At which pressure does the change in volume per atom of AuCl3 (P2_1/c) come to -5.7 %, within 0.3 %? The following runs with PET-MAD-S 1.6+D3(BJ) in UPET 0.3.1 settle this. Calculations are available only at the following settings: 0.5, 1, 1.5 and 2 GPa.

We start at 0.5 GPa and obtain -3.2 %. The first run used the setting at one end of the available range, and its result was too high. That leaves only the settings on one side, so the workflow moves on to 1 GPa, which gives -5.7 %. With that, the target is reached within the tolerance and the workflow stops.